**Finding the pressure that gives TiSnPb2O6 (P4/mmm) the density we want**

You wanted to know at which pressure TiSnPb2O6 (P4/mmm) has a density of 8.886 g/cm³, to within 0.010 g/cm³. I ran PET-OMAD-S in UPET at several settings to find out. Only 0, 2, 4 and 6 GPa are available as settings for these runs.

At 0 GPa, the first result was 8.786 g/cm³. With the current value too low, and given that pressure raises the density, the sensible next step was 4 GPa. It produced 8.989 g/cm³.

Going by a straight line through the last two points, about 2.0 GPa should hit the target. The nearest setting, 2 GPa, gave 8.890 g/cm³. That was close enough, so the search ended after three runs.

All of the runs above are collected here in the order I ran them.

| pressure (GPa) | density (g/cm³) |
|---|---|
| 0 | 8.786 |
| 4 | 8.989 |
| 2 | 8.890 |